Dependence of the lattice parameter c of Si2GeSn (P3m1) on pressure

This section determines the pressure at which the lattice parameter c of Si2GeSn (P3m1) reaches 6.683 Å, within 0.006 Å, using PBE calculations in the unnamed code. Runs can be carried out at 0, 1, 2 and 4 GPa, and at no other setting.

At 0 GPa, the initial run gives 6.793 Å.

The value obtained so far is too high. Since pressure usually shortens the lattice parameters, the next run uses 1 GPa, which gives 6.760 Å.

A straight line through the last two runs reaches the target at about 3.3 GPa. The nearest available setting is 4 GPa, which gives 6.679 Å.

The result therefore matches the target of 6.683 Å within the tolerance, and no further runs are needed.